Control of density in TaAgW3 (Cm) by pressure

At which pressure does the density of TaAgW3 (Cm) come to 17.074 g/cm³, within 0.020 g/cm³? Calculations with r2SCAN, performed in VASP, are used to answer this. Only the following settings can be evaluated: 0, 2.5, 5 and 7.5 GPa.

A first calculation at 0 GPa yields 16.904 g/cm³. With the result too low, the next setting is chosen on the side indicated by physics: pressure raises the density. The run at 5 GPa returns 17.240 g/cm³. Using a linear estimate from the last two runs, the target lies at about 2.5 GPa. The nearest available setting, 2.5 GPa, gives 17.075 g/cm³. The result agrees with the target of 17.074 g/cm³ within the tolerance, so no further runs are needed.